# Finding the pressure that gives V2TeI2O (P4mm) a target density of states near the Fermi level

Which pressure brings the density of states near the Fermi level of V2TeI2O (P4mm) to 0.525 states/eV per atom, within 0.020 states/eV per atom? MS2 calculations in VASP give the answer. All crystal structures had been relaxed with another method, r2SCAN+rVV10, before these runs. Runs are possible only at 0, 2, 4 and 8 GPa.

A first run at 0 GPa yields 0.892 states/eV per atom.
Because the first run already sits at the end of the available range and its result is too high, the search continues on the one remaining side with 2 GPa, which yields 0.728 states/eV per atom.
From the last two runs, a straight line points to about 4.5 GPa. Running at the nearest setting, 4 GPa, gives 0.628 states/eV per atom.
The linear estimate from the last two runs is about 6.1 GPa, so the next run is at 8 GPa, the nearest setting: 0.539 states/eV per atom.
This is within tolerance of the target, so the search ends.

In order of execution, the runs described above were:

| pressure (GPa) | DOS within 0.2 eV of the Fermi level (states/eV per atom) |
|---|---|
| 0 | 0.892 |
| 2 | 0.728 |
| 4 | 0.628 |
| 8 | 0.539 |